Which pressure gives ZnGaTlO4 (R3m) the wanted lattice parameter a

This exercise finds the pressure giving ZnGaTlO4 (R3m) a lattice parameter a of 3.373 Å, within 0.002 Å. All runs are PBEsol calculations in VASP 6.6.1. Only the settings 0, 1.5, 3 and 4.5 GPa are available for runs.

A first run at 0 GPa returns 3.385 Å.

So far the result is too high. We know that pressure usually shortens the lattice parameters. This points to 1.5 GPa as the next setting, which gives 3.374 Å. The result lies within the tolerance, and the target of 3.373 Å is met after two runs.